**Pressure needed for a chosen volume per atom in HgTe (rock salt)**

Which pressure brings the volume per atom of HgTe (rock salt) to 25.65 Å³? We accept results within 0.08 Å³. Each run is done with Quantum ESPRESSO 7.5 at the PBEsol level. Runs are only possible at 0, 1, 2, 3 and 4 GPa.

At 0 GPa, the first calculation gives 27.11 Å³. So far the result is too high. From physics, pressure lowers the volume per atom. The next setting is chosen on the side this points to. 2 GPa gives 26.30 Å³. A straight line through the last two points hits the target near 3.6 GPa. Running at 4 GPa, the closest setting, gives 25.61 Å³. That is within the tolerance of the target. The search ends here.